This memo tracks a search over 12 crystals that contain titanium. Target density: 1.8 g/cm³, within 0.2 g/cm³. Runs use PET-OMat-S in UPET, one crystal at a time.

Candidates and their known mean atomic mass:

```
candidate           mean atomic mass (u)
Zr2Ti2Pt3Si5 (C2)                  83.65
TiTa2CrW2 (C2/m)                  138.24
TiCo6Si3Ge3 (P3m1)                 54.12
TiNb2VSe8 (C2/m)                   76.37
Ti4CN3 (Cmmm)                      30.69
Ti5Ge3 (P6_3/mcm)                  57.15
Ti3Al8Mo (Imm2)                    37.95
HfTiGa4 (Pmmm)                     84.21
TiSi3O8 (R3m)                      21.68
Ti2CoW (P4/mmm)                    84.63
ZrTiO4 (P-42_1m)                   33.85
ZrHfTi4N6 (P3m1)                   45.44
```

For crystals that contain titanium, earlier results show a trend: those with a higher mean atomic mass mostly have a higher density. The search uses this.

Start: TiCo6Si3Ge3, with a density of 7.3 g/cm³. Too high. We choose TiSi3O8, with a lower mean atomic mass of 21.68 u. It gives 1.9 g/cm³. This is the crystal that was looked for. The search ends after two runs.